Calculations with optB88-vdW in CP2K 2026.2 are used to search 9 films with (11-20) faces for one with an electron affinity of 5.36 eV, within 0.05 eV. Only one candidate is calculated at a time. All structures used here had been relaxed beforehand, with PBE. The band gap of each candidate is known from earlier calculations and is listed in the table below.

```
candidate          crystal structure   film  band gap (eV)
B2PN(11-20)                     P3m1  4.3 Å          0.354
Al4GaSbAs4(11-20)                R3m  8.3 Å          1.096
Pb2SeS(11-20)                   R-3m  4.3 Å          1.657
Al3As2P(11-20)                  P3m1  8.0 Å          1.373
TiSiC2(11-20)                 P6_3mc  8.0 Å          0.922
Ga2PN(11-20)                     R3m  5.3 Å          0.618
Cd2TeSe(11-20)                  P3m1  9.1 Å          1.445
AlGaB2N4(11-20)                 P3m1  4.3 Å          1.505
AlGaIn2N4(11-20)                P3m1  8.4 Å          0.732
```

Among films with (11-20) faces, a larger band gap has mostly been found to go with a smaller electron affinity. The choice of candidates is guided accordingly.

The search is begun with AlGaB2N4(11-20), for which 3.76 eV is obtained. As the result is too low, B2PN(11-20) is taken next, its band gap of 0.354 eV being smaller. The calculation gives 5.33 eV. This crystal meets the target within the tolerance, and no further candidates are examined after two runs.